**Finding a crystal among crystals of space group Cm that has the wanted minimum direct gap**

Question: which of 12 crystals of space group Cm reaches a minimum direct gap of 1.773 eV, to within 0.070 eV? Candidates are run one after another with GLLB-SC in GPAW 26.7.0. The crystal structures were relaxed with PBEsol before these calculations.

The mean atomic mass is already known for every candidate and is listed below.

| candidate | mean atomic mass (u) |
|---|---|
| Si5GeC6 | 23.8 |
| Cd7HgSe8 | 101.2 |
| Ga5AsP4 | 54.7 |
| Al2GaIn2P5 | 50.8 |
| B4SbAs3 | 48.7 |
| Al4Sb3As | 68.5 |
| Al7InN8 | 26.0 |
| Zn3Cd3Te5S | 100.3 |
| Cd5HgTe5S | 119.4 |
| Si5PbC6 | 35.0 |
| CdZnS2 | 60.5 |
| Si5SnC6 | 27.6 |

Since earlier results for crystals of space group Cm show a higher mean atomic mass mostly going with a smaller minimum direct gap, the search follows that pattern when choosing candidates.

1. A first calculation for Si5PbC6 gives a minimum direct gap of 1.897 eV.
2. Too high. We move to a higher mean atomic mass and try Al2GaIn2P5 (50.8 u), which gives 2.918 eV.
3. Al2GaIn2P5 didn't behave as the rule of thumb suggests, and the result drifted from the target. Other factors besides the mean atomic mass matter here, and we keep going. Since that is too high, we pick Zn3Cd3Te5S, whose mean atomic mass is higher at 100.3 u. Its result is 1.348 eV.
4. Too low. We move to a lower mean atomic mass and try CdZnS2 (60.5 u), which gives 2.891 eV.
5. The result is above the target, so the next candidate should have a higher mean atomic mass. Al4Sb3As, with 68.5 u, comes out at 1.742 eV.

That fits, so the search stops with this crystal.